The strain normal to the plane of BaSrTi2O6 (P4/mmm) should come to 2.73 %, within 0.30 %. I search over the biaxial strain in the (100) plane, with rigid-ion Morse in LAMMPS. Runs are possible at -2.4, -1.2, +1.2 and +2.4 % only.

Starting point +1.2 %. Result: -1.24 %. I need to correct a value that is too low. Given that a crystal that is stretched in a plane usually gets thinner across it, the setting to try is -2.4 %. It yields 2.84 %. This result is within the tolerance, so no further runs are needed.